## Exercise: searching bismuth-doped crystals for a wanted change in volume per atom

This example searches among 9 bismuth-doped crystals. The goal is a change in volume per atom of 4.279 %, within 0.200 %. Each run calculates one candidate with PET-OMAD-S in UPET.

Start with what is known. Earlier calculations give the following distances to the site's neighbours for the candidates.

| candidate | crystal structure | defect | mean distance to neighbours (Å) |
|---|---|---|---|
| ZrTiSi2 | Pmn2_1 | Bi-doped, cell of 32 atoms | 2.80 |
| Si | C2/m | Bi-doped, cell of 32 atoms | 2.68 |
| Sb4Te5Se | P1 | Bi-doped, cell of 40 atoms | 3.03 |
| Zr3Tl | Pm-3n | Bi-doped, cell of 32 atoms | 3.13 |
| W3Si5Ge | Fmm2 | Bi-doped, cell of 27 atoms | 2.75 |
| Ge3Sn3N8 | Imm2 | Bi-doped, cell of 28 atoms | 2.20 |
| PbTe | NiAs type | Bi-doped, cell of 32 atoms | 3.19 |
| Si4Ge3Sn2C3 | P3m1 | Bi-doped, cell of 36 atoms | 2.33 |
| Nb3Sn | Pm-3n | Bi-doped, cell of 32 atoms | 2.97 |

What do earlier results tell us? For bismuth-doped crystals, the change in volume per atom is mostly smaller when the distance to the site's neighbours is larger. We pick candidates with this in mind.

We start with Bi-doped Sb4Te5Se. The result is -0.080 %. The value is below the target. The next candidate should have a smaller distance to the site's neighbours. We take Bi-doped Ge3Sn3N8, whose distance to the site's neighbours is 2.20 Å. The result is 4.173 %. The search ends here, since this crystal is the one we looked for.